## Setting the electronic permittivity of NaAlO2 (R-3m) by adjusting the biaxial strain in the (0001) plane

Target: an electronic permittivity of 2.939 for NaAlO2 (R-3m), within 0.004. The biaxial strain in the (0001) plane is varied in PBE runs with VASP. Settings are limited to -2.4, -1.2, 0, +1.2 and +2.4 %.

First run at −2.4 %: 2.926. The opening run took the outermost setting and fell short of the target. This leaves a single direction open. Moving to −1.2 % gives 2.947. The target of 2.939 falls between the results for −2.4 % and −1.2 %, and neither is close enough. The best available is −1.2 %, with 2.947. Interpolating linearly between the two gives about −1.7 %.